Using r2SCAN in VASP, I looked for the biaxial strain in the (001) plane that brings the density of CdCuAgSiTe4 (I-4) to 5.72 g/cm³, to within 0.01 g/cm³. I should say that runs are possible at -0.8, 0, +0.8 and +1.6 % and at nothing in between.

The first run, at 0 %, gave 5.75 g/cm³. The value so far is too high. Since stretching a crystal usually lowers its density, the next setting belongs on the side that corrects this, so I tried +0.8 %, which gives 5.72 g/cm³. This result is close enough to 5.72 g/cm³, so no further runs are needed. The search took two runs in total.